We look for the biaxial strain in its plane that brings the electron affinity of BiSbSe3 (single layer) to 4.88 eV, to within 0.03 eV, with PBE calculations run in VASP. No setting other than -2, -1, 0, +1 and +2 % can be run.

We start at +2 % and obtain 5.32 eV. The first run used an end setting of the range and its result was too high, so only settings on one side remain. The next is +1 %, which gives 5.19 eV.

The linear estimate from the last two runs is about −1.4 %, so the next run is at −1 %, the closest available setting: 4.90 eV. That meets the target 4.88 eV within the tolerance. Search complete after three runs.